Calculations with PBEsol in VASP are carried out at several values of the pressure until the lattice parameter a of HfNiSi (half-Heusler) lies within 0.0040 Å of 5.6961 Å. Results can be obtained at 0, 2, 4 and 8 GPa and at no other setting.

The search begins at 0 GPa, which gives 5.7204 Å. The last value was too high, and pressure usually shortens the lattice parameters. Accordingly, 4 GPa is tried next and yields 5.6773 Å. Linear estimation from the last two runs suggests 2.3 GPa. Taking the nearest available setting, 2 GPa, one obtains 5.6983 Å. This falls within the tolerance of the target, so the search ends.